Question: at which pressure does the Fermi velocity of Cd (hcp) reach 12.436 ×10⁵ m/s, within 0.040 ×10⁵ m/s? We answer this with LDA calculations in CP2K. Runs are only possible at 0, 1, 2, 3 and 4 GPa.

At 4 GPa, the first calculation gives 12.799 ×10⁵ m/s. Run one sat at the edge of the available settings. The value it gave was too high. So the search can only move one way from here. Next up is 2 GPa, which gives 12.416 ×10⁵ m/s. That is within the tolerance of the target. The search ends here. If exactly 12.436 ×10⁵ m/s is needed, interpolation points to about 2.10 GPa.